Using LDA in VASP, we look for the strain along [100] under uniaxial stress that brings the mean nearest-neighbour distance of ZrTiPb2 (Pmma) to 2.927 Å, with a tolerance of 0.001 Å. The available settings are limited to 0, +1, +2 and +3 %.

We start at 0 % and get 2.920 Å.

Our current value is too low, and stretching a crystal usually moves its atoms apart. The search therefore moves to +1 %, which gives 2.927 Å. That is within the tolerance, so the search ends here.